**Screening crystals of space group Amm2 for a target shear modulus**

The task is to find, among 14 crystals of space group Amm2, a crystal with a shear modulus of 33.8 GPa to within 1.0 GPa. Each candidate is calculated in turn with EAM in LAMMPS. The table below gives the mean nearest-neighbour distance of each candidate, taken from earlier calculations.

```
candidate    mean nearest-neighbour distance (Å)
TiAl4Cu                                     2.78
Ta3WMo2                                     2.77
Co2NiPt                                     2.52
FeCo9                                       2.50
Fe6Co2NiPt3                                 2.51
CoCu                                        2.51
CoNi3Pd2                                    2.53
Fe2CoNi2Pd3                                 2.60
AgAu2Pt3                                    2.78
CuAg6Pt7                                    2.71
AgAu2Pd2Pt                                  2.78
AgAu2PdPt2                                  2.77
Co2Ni2PdPt3                                 2.60
Fe6CoNi                                     2.46
```

For crystals of space group Amm2, earlier results indicate that the shear modulus is mostly lower where the mean nearest-neighbour distance is larger, and the search made use of this. We begin with CuAg6Pt7, which gives 48.6 GPa. Since the result lies above the target, we turn to a crystal with a larger mean nearest-neighbour distance, namely TiAl4Cu (2.78 Å), which yields 33.5 GPa. This crystal therefore meets the target of 33.8 GPa, which completes the search after two runs.